The aim was a mean nearest-neighbour distance of 3.008 Å for GeSn4Te4Se (R3m), with a tolerance of 0.002 Å, reached by varying the biaxial strain in the (0001) plane. All runs were done in VASP at the PBEsol level. Runs were available for -1.2, 0, +1.2 and +2.4 %, and only for these.

Starting at 0 %, the calculation returned 2.992 Å.

It is known that stretching a crystal usually moves its atoms apart. With the value too low, +2.4 % was chosen next and gave 3.026 Å.

A straight line through the last two runs reached the target at about +1.1 %. The nearest available setting was +1.2 %, which gave 3.008 Å.

This lay close enough to 3.008 Å, and the search was ended after three runs.